Goal: find the biaxial strain in the (001) plane at which the mean nearest-neighbour distance of NiSi2 (fluorite) reaches 2.3575 Å, within 0.0005 Å. We run PBE calculations in VASP 6.6.1. The only settings we can calculate are -0.75, 0, +0.75 and +1.5 %.

First run at +0.75 %: 2.3605 Å. The current value is too high. Because stretching a crystal usually moves its atoms apart, the search continues with 0 % and gets 2.3576 Å. That is within the tolerance. The search takes two runs in total.